Which of the crystals of space group P4/mmm that contain sulfur has the wanted density

Among 17 crystals of space group P4/mmm that contain sulfur, which one has a density of 3.4 g/cm³, within 0.2 g/cm³? Calculations with PBEsol in Quantum ESPRESSO 7.5 check one candidate at a time.

The mean atomic mass of each candidate is already known:

| candidate | mean atomic mass (u) |
|---|---|
| Ca2SeS | 47.8 |
| BaTiSO2 | 49.9 |
| Ba2TeS | 108.6 |
| Y8Te3SO8 | 62.7 |
| Cd2SO | 68.2 |
| Pb2TeS | 143.5 |
| NbSF2 | 40.7 |
| BaHfSO2 | 76.0 |
| Ba2SeS | 96.4 |
| Sn2SeS | 87.1 |
| ZnPbS2 | 84.2 |
| Pb6TeSe2S3 | 135.4 |
| RbCu4S3 | 54.5 |
| LiInS | 51.3 |
| Pb2SeS | 131.4 |
| Cd2Hg2SO3 | 88.3 |
| LaYS2 | 73.0 |

We choose by mean atomic mass. For crystals of space group P4/mmm that contain sulfur, a higher mean atomic mass has mostly gone with a higher density. The calculation for Pb2SeS comes first. It gives a density of 8.1 g/cm³. That is too high. So a crystal with a lower mean atomic mass is next: Ca2SeS, with 47.8 u. It gives 3.3 g/cm³. The result meets 3.4 g/cm³. This is the crystal we sought, found after two runs.